**Rb3AuGe4 (Pmmn): volume per atom controlled by share of Rb replaced by Cs**

The volume per atom of Rb3AuGe4 (Pmmn) is to be brought to 35.13 Å³, within 0.10 Å³, by varying the share of Rb replaced by Cs. Each run is a PBEsol calculation in VASP 6.6.1. The accessible settings are limited to 0, 16.7, 50, 83.3 and 100 %.

Starting at 83.3 %, the result is 34.64 Å³. Too low. With one run the direction is unknown, so a second run is made at 16.7 %. It gives 32.62 Å³. By a straight line through the last two points, the target lies at about 99 %. 100 % is nearest and gives 35.13 Å³. This lies within the tolerance of the target, so no further run is needed. Total: three runs.